We vary the biaxial strain in the (100) plane for Cd3Te2S (I-4m2). The goal is a density of 5.548 g/cm³, within 0.009 g/cm³. The calculations use PET-OMAD-S in UPET 0.3.1. Settings in between cannot be run. The allowed settings are -1, 0, +1 and +2 %.

We begin with +2 %. This gives 5.490 g/cm³. So far the result is too low. Since stretching a crystal usually lowers its density, we move to 0 %. The result is 5.612 g/cm³. Draw a straight line through the last two results. It meets the target near +1.0 %. The closest setting we can use is +1 %, which gives 5.549 g/cm³. The result agrees with 5.548 g/cm³ within the tolerance. The search ends after three runs.

Here are all of these runs in one table. The first row is the earliest run.

| strain (%) | density (g/cm³) |
|---|---|
| 2 | 5.490 |
| 0 | 5.612 |
| 1 | 5.549 |